This entry looks for the isotropic strain at which SiC (P6_3mc) has a shortest interatomic distance of 1.843 Å, within 0.003 Å. The runs use LDA in the unnamed plane-wave code. Calculations can be run at -3, -2.25, -1.5 and 0 % and at no other settings.

The first run, at 0 %, gives 1.871 Å. The value so far is too high. It is known that stretching the lattice lengthens the bonds. The next setting is therefore -1.5 %. It gives 1.843 Å. This is within the tolerance of the target. The search ends.